The question is which of 9 crystals that contain chlorine has a band gap of 1.830 eV, within 0.070 eV. The band gap is calculated one candidate at a time with PBE+U in VASP 6.6.1. Structural relaxation was done separately, using PBEsol.

Below, the candidates are listed with their known mean atomic mass.

```
candidate             mean atomic mass (u)
Cu2Ag3Cl5 (C2/m)                        63
CuPb2H4BrClO4 (P4mm)                    51
Cs2YCuCl6 (Fm-3m)                       63
PrBi2ClO4 (P4/mmm)                      82
Cs2AlCuCl6 (Fm-3m)                      57
CuPb2H4Cl2O4 (P4mm)                     47
CuCl (I4_1/amd)                         49
Cs2CuBiCl6 (Fm-3m)                      75
Cs2InCuCl6 (Fm-3m)                      66
```

Among crystals that contain chlorine, a higher mean atomic mass mostly goes with a smaller band gap. The search uses this rule to choose the next candidate.

Candidate one is CuCl. Its calculated band gap is 2.340 eV.

This is too high. A crystal with a higher mean atomic mass is next: Cs2AlCuCl6, with 57 u. It gives 1.852 eV.

This is the crystal that was looked for. No further candidates need to be checked.